### Screening of crystals of space group P2/c for a target effective hole mass

Among 14 crystals of space group P2/c, a crystal with an effective hole mass of 1.2 mₑ (tolerance 0.1 mₑ) was sought. Each candidate was calculated in turn with r2SCAN in VASP.

The band gap of each candidate was already known from earlier calculations and is listed below.

```
candidate,band gap (eV)
TaBi2PO8,4.334
YTaO4,4.533
Hf2SiGeO8,5.578
TaVBi2O8,2.894
TaNbBi2O8,3.270
LaTaO4,4.404
Ca2Mg4Se3S3,2.915
SnSiO3,2.793
LiAuTe4,0.385
YNbO4,3.862
TaBi2SbO8,2.936
NaAuTe4,0.624
LuTaO4,4.554
TaBi2AsO8,3.847
```

For crystals of space group P2/c, earlier results indicated that the effective hole mass was mostly larger where the band gap was larger. The search made use of this.

A first calculation for LuTaO4 returned 2.0 mₑ. Too high. The next candidate, SnSiO3, had a smaller band gap (2.793 eV) and gave 1.2 mₑ. This crystal fulfilled the target, 1.2 mₑ, and the search ended after two runs.